We look for the thickness of a film with (10-10) faces that brings the ionisation energy of HgTe (wurtzite) to 4.84 eV. A deviation of 0.01 eV is allowed. The method is PBEsol, in Quantum ESPRESSO 7.5. The choice of setting is limited to 4, 8, 12 and 16 Å.

At 12 Å, the first run gives 4.86 eV. This is above the target. With only one run, the direction is unclear. So we also run at 16 Å. The result is 4.83 eV. The search ends here. At 16 Å, the value is 4.83 eV, within the tolerance.